Aim: a crystal among 12 crystals of space group P-6m2 that contain nitrogen with a density of 3.5 g/cm³, within 0.4 g/cm³. Method: LDA in the unnamed plane-wave code, one candidate at a time. For every candidate I already have the mean atomic mass:

```
candidate  mean atomic mass (u)
AlB5N6                    13.76
HfWN2                     97.59
Nb4CN3                    53.21
WMo3N4                    65.96
BN                        12.41
AlBAsN                    31.68
Ga2IN                     70.09
B2PN                      16.65
AlBSbN                    43.39
Al2IN                     48.72
In2IN                     92.64
GaN                       41.87
```

I guide the choice by a trend seen in earlier results for crystals of space group P-6m2 that contain nitrogen: those with a higher mean atomic mass mostly have a higher density.

For the first candidate, AlBSbN, the result is 4.5 g/cm³.

With the result above the target, I go to a lower mean atomic mass and calculate AlBAsN (31.68 u). It gives 3.5 g/cm³.

The result is close enough to 3.5 g/cm³, so this crystal is my answer.